Target: a mean nearest-neighbour distance of 2.137 Å for Sc2GaInN4 (P4/mmm), within 0.001 Å. Setting to vary: thickness of a film with (110) faces. Each value is calculated with PBEsol in VASP 6.6.1. Runs are possible only at 4.5, 6.7, 9 and 11.2 Å.

Starting at 4.5 Å gives 2.124 Å. As the first run was made at an end of the range and fell short, there is just one direction left to explore. Trying 9 Å gives 2.141 Å. The runs at 4.5 Å and 9 Å lie on opposite sides of the target. A setting between them, 6.7 Å, gives 2.137 Å. Close enough. The search stops after three runs.